This section searches 10 single layers for a crystal with an effective hole mass of 0.166 mₑ, allowing a deviation of 0.020 mₑ. Calculations with PBE+D3(BJ) in GPAW are carried out for one candidate after another.

From earlier calculations, the band gap is known for every candidate. The values are shown below.

```
candidate,band gap (eV)
Hf4Se5S3,0.6
GaIn5Se5S,1.7
Cd2I3Cl,2.3
HfTiS4,0.4
Hf2SeS3,0.8
ZrHf4Se10,0.5
ZrHf2Se4S2,0.6
YInSe2S,1.6
Hf3TeSe5,0.3
ScNbBr2N2,0.9
```

Earlier results for single layers show that those with a larger band gap mostly have a larger effective hole mass. This guides the choice of candidates.

Starting with Hf2SeS3, the search obtains an effective hole mass of 0.219 mₑ.

Since the result is above the target, a crystal with a smaller band gap is chosen next. This is Hf4Se5S3, whose band gap is 0.6 eV, and its result is 0.191 mₑ.

From the last two results, a linear estimate puts the target at a band gap of about 0.4 eV. The best match among the remaining candidates is HfTiS4, with 0.4 eV. It gives 0.193 mₑ.

Here the rule of thumb fails: HfTiS4 moves the result away from the target. The band gap alone cannot predict the outcome, so the search proceeds. Since the result is above the target, a crystal with a smaller band gap is chosen next. This is Hf3TeSe5, whose band gap is 0.3 eV, and its result is 0.165 mₑ.

This is close enough to the target of 0.166 mₑ, and the search among the crystals ends here.